## Search over thickness of a film with (10-10) faces for a chosen mean nearest-neighbour distance of Ni2Ge (P6_3/mmc)

Calculations with PBEsol in Quantum ESPRESSO 7.5 are used to find the thickness of a film with (10-10) faces at which Ni2Ge (P6_3/mmc) has a mean nearest-neighbour distance of 2.3458 Å, within 0.0010 Å. The workflow accepts 3.4, 6.9, 10.3 and 13.8 Å as settings and no others.

The first run, at 13.8 Å, gives 2.3483 Å. With the first run at an end of the range and its value too high, only one direction is left to explore. The workflow continues with 6.9 Å: 2.3389 Å.

The target lies between the results at 6.9 Å and 13.8 Å, so the next run is at 10.3 Å, between them. It gives 2.3453 Å. The target of 2.3458 Å is met within the tolerance after three runs.